Our aim is to tune the biaxial strain in the (001) plane until the volume per atom of SrY2CoO5 (Immm) equals 13.205 Å³ within 0.040 Å³, with every step computed using PBEsol in the unnamed code. A run is possible at each of -2.4, -1.2, 0, +1.2 and +2.4 %, and these are the only settings we can use.

The first run, at 0 %, gives 12.795 Å³. The result up to this point is too low. It is known that stretching a crystal usually gives it more volume, so the setting has to be shifted accordingly, and with +1.2 % the calculation gives 13.007 Å³.

A straight line through the last two runs reaches the target at about +2.3 %. The nearest available setting is +2.4 %, and there the result is 13.218 Å³. The result is close enough to the target value of 13.205 Å³ to fall within the tolerance, and the search is complete after three runs.

All of the calculations mentioned above appear in the table below, listed in the order in which they were run.

| strain (%) | volume per atom (Å³) |
|---|---|
| 0 | 12.795 |
| 1.2 | 13.007 |
| 2.4 | 13.218 |